Finding the thickness of a film with (100) faces that gives NbWSi2Ge2 (C2/m) a chosen mean nearest-neighbour distance

At which thickness of a film with (100) faces does the mean nearest-neighbour distance of NbWSi2Ge2 (C2/m) reach 2.564 Å, within 0.004 Å? Calculations with PET-MAD-S 1.6 in UPET answer this. Results can be obtained at 4.1, 8.1, 12.2 and 16.3 Å only.

The search begins at 12.2 Å, which gives 2.585 Å. The result lies above the target. The direction is not yet known from a single run. A second run at 16.3 Å gives 2.601 Å. The direction was wrong, so the next run is at 8.1 Å, on the other side. It gives 2.562 Å. This is within the tolerance of the target. The search ends with three runs in total.

All runs are listed below in the order they were made.

```
thickness (Å),mean nearest-neighbour distance (Å)
12.2,2.585
16.3,2.601
8.1,2.562
```